Which of 11 crystals of space group I-42m has a minimum optical phonon frequency of 24.85 cm⁻¹, within 3.00 cm⁻¹? The minimum optical phonon frequency is calculated with PET-OMat-S in UPET, one candidate at a time.

The following table shows the bulk modulus of each candidate. These values come from earlier calculations.

```
candidate   bulk modulus (GPa)
InCd2CuS4                58.23
CoCu2PbSe4               54.77
GaCu2AgSe4               59.45
Mg2AlCuTe4               40.53
Mg2AlCuS4                65.48
Ag3PTe4                  40.39
TiCdCu2Te4               47.16
HfZnGa2N4               152.06
Zr2HfSiO8               212.59
Mg2AlCuSe4               53.78
Zn2AlAgTe4               41.94
```

Earlier results for crystals of space group I-42m show a pattern. Those with a higher bulk modulus mostly have a higher minimum optical phonon frequency. That helps steer the search.

The search opens with CoCu2PbSe4. Its minimum optical phonon frequency is 47.78 cm⁻¹. This is above the target. A candidate with a lower bulk modulus should help, and Mg2AlCuTe4 has one, at 40.53 GPa. Its result is 53.11 cm⁻¹. Against expectation, the result for Mg2AlCuTe4 drifts away from the target. So the bulk modulus is only part of the picture. The search carries on. Since the result is too high, Ag3PTe4 comes next. Its bulk modulus of 40.39 GPa is lower. The calculation gives 26.70 cm⁻¹. This crystal is the one the search was looking for.